# Which of the crystals that contain indium has the wanted minimum direct gap

Among 10 crystals that contain indium, we look for a minimum direct gap of 2.26 eV, within 0.10 eV. Calculations with LAK in VASP 6.6.1 handle one candidate at a time. A separate method, PBEsol, was used to relax the structures first.

The mean atomic mass of each candidate is known in advance, as the table shows:

| candidate | structure | mean atomic mass (u) |
|---|---|---|
| InAs | wurtzite | 95 |
| AlGa2In2P5 | Cm | 55 |
| InCuW2O8 | P2 | 56 |
| MgGaInO4 | R3m | 39 |
| YAlIn2N4 | Pm | 50 |
| Sc2Al3In2N7 | Cm | 36 |
| AlIn4Sb2P3 | Cm | 82 |
| AlGaInSb3 | Imm2 | 96 |
| AlIn4As3P2 | C2 | 77 |
| Sc2GaIn3N6 | Cm | 49 |

Earlier results for crystals that contain indium show a pattern. Those with a higher mean atomic mass mostly have a smaller minimum direct gap. That helps steer the search. The first calculation is for Sc2Al3In2N7. It yields 3.37 eV. This is above the target. A candidate with a higher mean atomic mass should help, and InCuW2O8 has one, at 56 u. Its result is 0.84 eV. Following a straight line through the last two points leads to a mean atomic mass of about 45 u. Among the remaining crystals, Sc2GaIn3N6 is closest, at 49 u. It yields 2.25 eV. That result is close enough to the target of 2.26 eV. The search ends with this crystal.